We want the lattice parameter a of Nb6PbS16 (Amm2) at 4.589 Å, within 0.005 Å, and need the pressure that gets us there. Method: PBEsol, program: the unnamed code. The available settings are limited to 0, 1, 2 and 4 GPa, and the answer must be sought among these.

First run at 0 GPa: 4.695 Å.

2 GPa is the next setting to try, since the current value is too high and pressure usually shortens the lattice parameters. It comes out at 4.630 Å.

A straight line through the last two runs hits the target at about 3.3 GPa. The nearest available setting is 4 GPa, which gives 4.587 Å.

That is within the tolerance, so the search stops here after three runs.